**Screening crystals of two elements by maximum zone-centre phonon frequency without LO shift**

Here the task is to find, among 11 crystals of two elements, a crystal with a maximum zone-centre phonon frequency without LO shift of 312.0 cm⁻¹, within 10.0 cm⁻¹. The maximum zone-centre phonon frequency without LO shift is calculated in SIESTA 5.4.2 with LDA, candidate by candidate. The table below lists the mean nearest-neighbour distance of each candidate, taken from calculations made earlier.

```
candidate     structure  mean nearest-neighbour distance (Å)
Si3Ge              P3m1                                 2.36
NbW                Cmmm                                 2.76
MoTe2          P6_3/mmc                                 2.71
TiGe          rock salt                                 2.55
InAg3        Cu3Au type                                 2.91
ZrB           rock salt                                 2.42
AuPt3        Cu3Au type                                 2.78
Al3Co        Cu3Au type                                 2.63
In2Pd      antifluorite                                 2.73
HgTe             P6_422                                 2.84
FeNi             P4/mmm                                 2.42
```

The choice of candidates rests on earlier results for crystals of two elements: in these, a larger mean nearest-neighbour distance usually comes with a lower maximum zone-centre phonon frequency without LO shift. For AuPt3, the first candidate, the calculated maximum zone-centre phonon frequency without LO shift is 192.7 cm⁻¹. Since the value is too low, TiGe is chosen next for its smaller mean nearest-neighbour distance of 2.55 Å. It yields 306.7 cm⁻¹. This crystal meets the target, and the search ends after two runs.